### Biaxial strain in the (001) plane as a handle on the strain normal to the plane of Si3GeO8 (Immm)

The goal is to find the biaxial strain in the (001) plane at which the strain normal to the plane for Si3GeO8 (Immm) comes to 0.21 %, within 0.04 %. I ran PBE calculations in SIESTA 5.4.2 at several settings. The calculations can only be done at -1.5, -0.75, +0.75 and +1.5 %. Any answer has to come from that set.

First run: -1.5 %, giving 0.40 %. The value so far is too high. Since a crystal that is stretched in a plane usually gets thinner across it, the next setting to try is +0.75 %, which gave -0.19 %.

A straight-line fit to the last two runs points to about -0.78 %. The nearest setting is -0.75 %, with a result of 0.20 %. That's within the tolerance, so the search is done.